Screening crystals that contain chlorine by volume per atom

Among 11 crystals that contain chlorine, we look for one with a volume per atom of 24.30 Å³, to within 0.40 Å³. Candidates are calculated one after another with r2SCAN+D3(BJ)-ATM in the unnamed plane-wave code.

The mean atomic mass of each candidate is already known and is listed below.

```
candidate,mean atomic mass (u)
Li4ClF3 (Pm-3m),15.0
CuAsCl4 (C2/m),46.7
C5Cl4 (P2_1/c),22.4
MgCl2 (R-3m),31.7
CuBiCl4 (C2/m),69.1
As2SeSBrCl (Pm),62.7
Cs4GeSnCl12 (R-3m),63.8
Ti3Br5ClF6 (C2),46.2
Nb2Br5Cl3 (Cm),69.2
MgCl2 (Pnnm),31.7
NaCl (rock salt),29.2
```

Earlier results hold a useful trend for crystals that contain chlorine. Their volumes per atom mostly rise with their mean atomic masses, so a higher mean atomic mass points to a larger volume per atom, and this guides the choice. First comes Cs4GeSnCl12, whose volume per atom is 30.37 Å³. The value exceeds the target. A crystal with a lower mean atomic mass is next, Ti3Br5ClF6 with 46.2 u, and it gives 24.12 Å³. Its value matches the target of 24.30 Å³ within the tolerance, so this is the crystal we were looking for.